Worked exercise: setting the density of PdPtTe2 (Pmmm) through the strain along [001] under uniaxial stress

The exercise asked at which strain along [001] under uniaxial stress the density of PdPtTe2 (Pmmm) reached 8.40 g/cm³, within 0.01 g/cm³. Calculations with PET-OMat-S in UPET 0.3.1 were used to answer it. Calculations were limited to the settings -1.5, 0, +1.5 and +3 %.

Starting at 0 %, we found 8.43 g/cm³.

The value was too high. Since one run could not tell us the direction, we tried −1.5 % next and obtained 8.40 g/cm³. With the result inside the tolerance around the target of 8.40 g/cm³, the search finished after two runs.